Our question concerns Ba2ZrTiO6 (P4/mmm): what strain along [100] under uniaxial stress brings its volume per atom to 13.88 Å³, give or take 0.02 Å³? To find out, we run rigid-ion Morse calculations in LAMMPS 22 Jul 2025. Keep in mind that runs are available only at -1.2, 0, +1.2 and +2.4 %, so the answer has to be one of these values.

At 0 %, where we start, the calculation gives 13.77 Å³. Since the value is too low and stretching a crystal usually gives it more volume, there is no need to test settings on the other side. The next run, at +2.4 %, produces 13.94 Å³.

A straight line through the last two runs reaches the target at about +1.6 %. The nearest available setting is +1.2 %, and it gives 13.85 Å³. Since +1.2 % and +2.4 % are neighbouring settings and neither of their results comes within the tolerance of the target, there is nothing left to try, even though the target of 13.88 Å³ lies between them. We therefore record +1.2 %, with 13.85 Å³, as the closest setting, and note that linear interpolation puts the target at about +1.6 %.